At what pressure is the band gap of InI (Cmcm) equal to 0.8 eV, within 0.1 eV? r2SCAN calculations in GPAW give the answer. The search is limited to 0, 1.5, 3 and 6 GPa, as runs at other settings are not possible.

A run at 0 GPa yields 1.5 eV. Starting at the extreme setting left a value that is too high. Every remaining setting lies on one side. The next run uses 3 GPa and gives 0.8 eV. This meets the target of 0.8 eV within the tolerance, and the search ends after two runs.